Determination of the share of As replaced by Sb that gives AlAs (zinc blende) a prescribed mean nearest-neighbour distance

The aim is to establish the share of As replaced by Sb for which the mean nearest-neighbour distance of AlAs (zinc blende) lies within 0.0100 Å of 2.5607 Å. To this end, runs at several settings were made with r2SCAN+D3(BJ) in VASP. The available settings are restricted to 0, 25, 50, 75 and 100 %, and no intermediate values can be computed.

A first calculation at 50 % yields 2.5243 Å. As the result is too low and its dependence on the setting is not yet known, a second run is carried out at 25 %. The value obtained is 2.4874 Å. A straight line through the last two runs reaches the target at about 75 %. The nearest available setting is 75 %, which gives 2.5581 Å. The deviation from the target is within the tolerance, and the search ends here.